## The density of ZrHfO4 (P-4m2) as a function of biaxial strain in the (001) plane

For ZrHfO4 (P-4m2), we search for the biaxial strain in the (001) plane that gives a density of 8.37 g/cm³ within 0.01 g/cm³. The runs use PBEsol in VASP 6.6.1. Calculations are available only at 0, +0.5, +1 and +1.5 %.

We start at 0 %. This gives 8.44 g/cm³. So far the value is too high. The next setting is +1 %, chosen because stretching a crystal usually lowers its density. It gives 8.31 g/cm³.

A straight line through the last two runs reaches the target at about +0.54 %. The nearest available setting is +0.5 %. It gives 8.37 g/cm³. This is within the tolerance of the target, so the search stops.